For Nb5MoN6 (Amm2), we ask which strain along [010] under uniaxial stress gives a volume per atom of 10.288 Å³, with a tolerance of 0.009 Å³, and answer it with PET-OMAD-S runs in UPET 0.3.1. Runs can be performed at -2, -1, 0, +1 and +2 %, but not at any intermediate setting.

Starting at +2 %, we obtain 10.422 Å³. Because stretching a crystal usually gives it more volume, a value that is too high points toward +1 %. That run gives 10.378 Å³.

Fitting a straight line to the last two runs gives about -1.0 %. Running at -1 %, the nearest setting, yields 10.287 Å³. This matches the target of 10.288 Å³ within the tolerance, so the search ends.

Below is a summary of every run so far, listed in the order they were done.

```json
[
  {"strain (%)": 2, "volume per atom (Å³)": 10.422},
  {"strain (%)": 1, "volume per atom (Å³)": 10.378},
  {"strain (%)": -1, "volume per atom (Å³)": 10.287}
]
```